Which biaxial strain in the (001) plane brings the density of CaTa3Pb2O9 (P4/mmm) to a set value?

At which biaxial strain in the (001) plane does the density of CaTa3Pb2O9 (P4/mmm) reach 9.627 g/cm³, within 0.010 g/cm³? You answer this with PBEsol calculations in VASP 6.6.1. Only the settings -0.5, 0, +0.5 and +1 % are available for runs.

You start at 0 % and obtain 9.698 g/cm³.

The current value is too high. From physics we know that stretching a crystal usually lowers its density, so +0.5 % is the sensible next choice. It yields 9.627 g/cm³.

This lies within the tolerance, so the search stops.